A screen of crystals of four elements by longitudinal speed of sound

The question addressed here is which of 11 crystals of four elements reaches a longitudinal speed of sound of 4.38 km/s, allowing a deviation of 0.10 km/s. Candidates were calculated singly with PBEsol in GPAW 26.7.0. The volume per atom of each candidate is known from earlier calculations and is listed in the table below.

```
candidate	structure	volume per atom (Å³)
Be2SiGeP4	I-4	17.0
Ge2SnTe2Se	P3m1	26.2
AlInAg2Te4	I-4	31.3
TiCd2SnO6	R3	12.3
Zn2Cd2SeS3	P3m1	22.7
HfMoN2F2	P-4m2	10.8
InCdBiTe	R3m	35.8
ZnCdTeSe	Pmm2	27.8
BaTaNO2	P4/mmm	13.7
SrCaW2O8	I-4	13.6
TiInFeCo	F-43m	13.3
```

Within crystals of four elements, the volume per atom and the longitudinal speed of sound have mostly moved in opposite directions in earlier results, those with a larger volume per atom having a lower longitudinal speed of sound. The next candidate is chosen accordingly.

1. A first calculation on ZnCdTeSe yields 3.68 km/s.
2. To raise the result, a candidate with a smaller volume per atom is needed. Ge2SnTe2Se, at 26.2 Å³, gives 3.61 km/s.
3. The result for Ge2SnTe2Se does not follow the expected trend and moves away from the target. The volume per atom is therefore only a partial guide, and further candidates are considered. As the result falls short of the target, the search moves to a smaller volume per atom. The next candidate, Be2SiGeP4 (17.0 Å³), yields 7.86 km/s.
4. Linear estimate from the last two results: a volume per atom of about 24.5 Å³. The closest remaining candidate is Zn2Cd2SeS3, at 22.7 Å³. It gives 4.43 km/s.

This is the crystal that was looked for, and the search concludes after four runs.